Which of 13 crystals that contain titanium has a density of states near the Fermi level of 0.829 states/eV per atom, within 0.030 states/eV per atom? The density of states near the Fermi level is calculated with PBE in GPAW for one candidate at a time.

From earlier calculations, the mean nearest-neighbour distances of the candidates are as follows.

```
candidate   structure  mean nearest-neighbour distance (Å)
Ti4AlInP2       P-6m2                                 2.52
HfTiSnN3         P3m1                                 2.21
TiTaSi         P3_212                                 2.72
TiIr2W         P4/mmm                                 2.75
Hf2TiC3         P-3m1                                 2.27
TiNiSiGe       Pmn2_1                                 2.43
HfTiWN3          P3m1                                 2.18
Ti2GaSi        Pmc2_1                                 2.54
TiTa2           P-3m1                                 2.84
KTiSO            Pmm2                                 2.23
Li2ScTiRh4       R-3m                                 2.60
TiCu2Au         F-43m                                 2.68
Ti2CN            R-3m                                 2.14
```

Since earlier results for crystals that contain titanium mostly pair a larger mean nearest-neighbour distance with a higher density of states near the Fermi level, the candidates are chosen accordingly. First, TiTaSi is calculated. Its density of states near the Fermi level comes out as 0.871 states/eV per atom. Too high a result calls for a smaller mean nearest-neighbour distance. The choice falls on TiCu2Au, whose mean nearest-neighbour distance is 2.68 Å, and it gives 0.840 states/eV per atom. The value matches 0.829 states/eV per atom within the tolerance, so this is the crystal sought.